### Finding the right pressure for a chosen lattice parameter c in ZrTaSiC (R3m)

We look for the pressure that gives ZrTaSiC (R3m) a lattice parameter c of 19.77 Å, within 0.01 Å. Each run is a PET-MAD-S 1.6 calculation in UPET 0.3.1. Runs were possible at a fixed set of settings only. These were 0, 3, 6 and 9 GPa.

A first calculation at 6 GPa gives 19.70 Å.

The search tries 3 GPa next and gets 19.77 Å. The reason for this choice is simple. The value was too low, and pressure usually shortens the lattice parameters. The target is reached, and the search ends after two runs.